### Finding the biaxial strain in the (110) plane that gives SrTiO3 (P4/mbm) a chosen density

The density of SrTiO3 (P4/mbm) should come to 5.285 g/cm³, within 0.010 g/cm³. The question is which biaxial strain in the (110) plane achieves this. Runs with PET-OMAD-S+D3(BJ) in UPET are used to find out. Settings are fixed in advance. They are -1.6, -0.8, 0, +0.8 and +1.6 %, and runs are possible at these only.

First run: at +1.6 %, the value is 5.163 g/cm³. So far the result is too low. Since stretching a crystal usually lowers its density, the search moves to 0 %. That run gives 5.285 g/cm³. That is close enough to 5.285 g/cm³. No further runs are needed.